Finding a crystal with a target band gap among crystals of three elements

Which of 10 crystals of three elements has a band gap of 1.780 eV, within 0.200 eV? We answer this by calculating the band gap with GLLB-SC in GPAW, one candidate after the other. All structures were first relaxed with PBEsol and then used as they were.

To guide the choice, here is the mean atomic mass of every candidate, known before the search.

| candidate | mean atomic mass (u) |
|---|---|
| TiSi5N8 (Pm) | 21 |
| Cd2SeS (P-4m2) | 84 |
| BaIF (P4/nmm) | 94 |
| CsPbI3 (I4/mcm) | 144 |
| Ba4As2O (I4/mmm) | 102 |
| NaZnF3 (Pnma) | 29 |
| Zn3TeS2 (R3) | 65 |
| Ca2SnO4 (Pbam) | 38 |
| Y2Si2O7 (C2/m) | 31 |
| Mg4Te3Se (Cm) | 70 |

The search is guided by a trend seen in earlier results for crystals of three elements. Those with a higher mean atomic mass mostly have a smaller band gap.

We start with Ca2SnO4, which gives 5.595 eV. Since the value is too high, we pick Ba4As2O, whose mean atomic mass is higher at 102 u. The calculation gives 1.905 eV. This crystal therefore meets the target of 1.780 eV, and the search is complete after two runs.